This search determines the shear strain between [1-100] and [11-20] that brings the band gap of Ca2NCl (R-3m) to 2.302 eV, within 0.007 eV. Calculations use TPSS and are performed in VASP. Runs are available only at the following settings: 0, +1.5, +3 and +4.5 %.

The first run is made at 0 % and gives 2.395 eV. The initial run, at the outermost available setting, gave a value that is too high. One side of the range is left. +3 % is tried next and yields 2.305 eV. This value lies within the tolerance around the target of 2.302 eV, so the search stops here.